The search concerns 11 crystals that contain aluminium. The aim is to find one with a minimum direct gap of 4.80 eV ± 0.10 eV, calculating the candidates one at a time with HISS in the unnamed code. The geometries come from an earlier relaxation with r2SCAN.

The mean atomic mass of each candidate is already known and is listed below.

| candidate | structure | mean atomic mass (u) |
|---|---|---|
| AlAgS2 | P3m1 | 49.74 |
| Al6AsN5 | P31m | 25.57 |
| BeAl2SiP4 | I-42m | 26.87 |
| AlP | zinc blende | 28.98 |
| Al2CuPSe2 | I-4m2 | 51.07 |
| Al6Sb5P | Pmm2 | 66.81 |
| LuAl2BiO6 | P4/mmm | 53.39 |
| Al3GaInP5 | R3m | 42.04 |
| Al2In2BiP3 | Amm2 | 73.19 |
| Al3InBAs5 | R3m | 58.12 |
| AlGa3Sb2As2 | Cmm2 | 78.69 |

In earlier results for crystals that contain aluminium, the mean atomic mass and the minimum direct gap mostly move in opposite directions: a higher mean atomic mass comes with a smaller minimum direct gap. The search uses this.

1. Starting with AlGa3Sb2As2, the result is 1.10 eV.
2. This is too low, so a crystal with a lower mean atomic mass is next: Al3GaInP5, with 42.04 u. It gives 2.58 eV.
3. To raise the value, a candidate with a lower mean atomic mass is taken: Al6AsN5, at 25.57 u. The result is 4.74 eV.

The target was 4.80 eV. This crystal meets it within the tolerance, so the search stops here.